Which of 11 crystals that contain fluorine has a Fermi velocity of 1.848 ×10⁵ m/s, to within 0.100 ×10⁵ m/s? To answer this, candidates are calculated one after another with PBEsol in VASP.

The mean atomic mass of each candidate is already known and is listed below.

<table>
<tr><th>candidate</th><th>structure</th><th>mean atomic mass (u)</th></tr>
<tr><td>CoF3</td><td>ReO3 type</td><td>29</td></tr>
<tr><td>SnPbPF</td><td>Amm2</td><td>94</td></tr>
<tr><td>NbTeF2</td><td>P4/mmm</td><td>65</td></tr>
<tr><td>SnSbF</td><td>P-6m2</td><td>86</td></tr>
<tr><td>Ni2PF</td><td>R-3m</td><td>42</td></tr>
<tr><td>NbSbF</td><td>R3m</td><td>78</td></tr>
<tr><td>MgCuNF</td><td>P3m1</td><td>30</td></tr>
<tr><td>Co2NF</td><td>C2/m</td><td>38</td></tr>
<tr><td>Zn2NF</td><td>R3m</td><td>41</td></tr>
<tr><td>Ni2NF</td><td>R3m</td><td>38</td></tr>
<tr><td>Cd2PF</td><td>R-3m</td><td>69</td></tr>
</table>

The choice of candidates is guided by earlier results for crystals that contain fluorine, in which a higher mean atomic mass mostly accompanies a higher Fermi velocity.

Ni2PF is calculated first. Its Fermi velocity is 2.395 ×10⁵ m/s.

This is too high, so a crystal with a lower mean atomic mass is taken next. The choice is Co2NF, with a mean atomic mass of 38 u, and it gives 1.936 ×10⁵ m/s.

The search among the crystals is therefore complete, with this crystal meeting the target of 1.848 ×10⁵ m/s.